Problem: for VW2Si6 (Immm), which thickness of a film with (010) faces brings the density of states near the Fermi level to 0.595 states/eV per atom within 0.030 states/eV per atom? Each trial is a PBEsol calculation in VASP. We may compute the crystal at 3.9, 7.8, 11.7 and 15.6 Å and at no other setting.

A first run at 15.6 Å yields 0.546 states/eV per atom.

Too low already at the end setting: this leaves only the settings on one side. Trying 11.7 Å next gives 0.612 states/eV per atom. This lies within the tolerance, so the search ends after two runs.